The task here is to pick out, from 10 crystals that contain tin, one with a density of 4.62 g/cm³ to within 0.20 g/cm³. The density is calculated one crystal after another, using r2SCAN in VASP 6.6.1. Known mean atomic mass for all candidates:

| candidate | structure | mean atomic mass (u) |
|---|---|---|
| BaSnF6 | P2/m | 46.3 |
| Ti3Ge3SnC | Cm | 61.5 |
| InAg2Sn | Cmmm | 112.3 |
| SiGeSn2 | C2/m | 84.5 |
| NiAu3Sn4 | P2/m | 140.6 |
| Co3PtSi2Sn2 | Pm | 83.2 |
| KSnI3 | cubic perovskite | 107.7 |
| GeSnSeS3 | P1 | 61.1 |
| Si11Sn | C2 | 35.6 |
| Si3Ge2Sn5 | R3m | 82.3 |

Guide for the choice: in earlier results for crystals that contain tin, those with a higher mean atomic mass mostly also have a higher density. Co3PtSi2Sn2 goes first and comes out at 9.19 g/cm³. That's too high, so next is a crystal with a lower mean atomic mass: Si11Sn, at 35.6 u. It gives 2.80 g/cm³. The last two results, joined by a straight line, point to a mean atomic mass of about 49.2 u. Among the candidates left, BaSnF6 is nearest, with 46.3 u, and gives 4.75 g/cm³. So this crystal is the one, and no further candidates need checking.